Finding the pressure that gives AgSn2 (P6/mmm) its desired lattice parameter c

At which pressure does the lattice parameter c of AgSn2 (P6/mmm) reach 3.032 Å, within 0.004 Å? Calculations with PBE in ABINIT are used to answer this question. Within this study, a crystal can be computed at 0, 2, 4 and 6 GPa only.

The search begins at 0 GPa, where the result is 3.070 Å.

It is well established that pressure usually shortens the lattice parameters. As the current result was too high, the setting 2 GPa was the sensible next choice, and it returned 3.035 Å.

This meets the target within the tolerance, and two runs were needed in all.